Out of 11 crystals of space group P-6m2, we want the one with a maximum zone-centre phonon frequency without LO shift of 249.2 cm⁻¹, within 20.0 cm⁻¹. Candidates are calculated in turn with PET-OMat-S, using UPET.

This table gives the known mean atomic mass for every candidate.

\begin{tabular}{lr}
\hline
candidate & mean atomic mass (u) \\
\hline
RhRu9 & 101.3 \\
BeSiN2 & 16.3 \\
LiLa2ZnIn2 & 96.6 \\
CoRu2Mo & 89.3 \\
Ta2Nb3C5 & 70.1 \\
Ta4VN5 & 84.5 \\
Cr2WN3 & 55.0 \\
Mg4As2S & 39.9 \\
MnFe2Co & 56.4 \\
NbCo4W & 85.4 \\
Zr2Nb3N5 & 53.1 \\
\hline
\end{tabular}

Earlier results for crystals of space group P-6m2 show that those with a higher mean atomic mass mostly have a lower maximum zone-centre phonon frequency without LO shift. We use this to choose the next candidate. The first candidate is Zr2Nb3N5, and its maximum zone-centre phonon frequency without LO shift comes out as 607.2 cm⁻¹. Above the target, so a higher mean atomic mass is next: LiLa2ZnIn2 with 96.6 u. Result: 353.1 cm⁻¹. That is too high, so the next pick has a higher mean atomic mass: RhRu9, at 101.3 u. It gives 252.7 cm⁻¹. So this crystal is the one we were looking for.